Calculations with r2SCAN in the unnamed code are used to find a suitable pressure for Ag (hcp). The target is a c-axis product of resistivity and mean free path of 8.81 ×10⁻¹⁶ Ω m². The tolerance is 0.01 ×10⁻¹⁶ Ω m². The available settings are limited to 0, 1.5, 3 and 4.5 GPa.

The starting setting is 0 GPa. The calculated value there is 8.89 ×10⁻¹⁶ Ω m².

The first run used the setting at one end of the range, and its value is too high. Only settings on one side of it remain. The next run uses 1.5 GPa. It gives 8.81 ×10⁻¹⁶ Ω m².

The target of 8.81 ×10⁻¹⁶ Ω m² is reached within the tolerance. The search stops after two runs.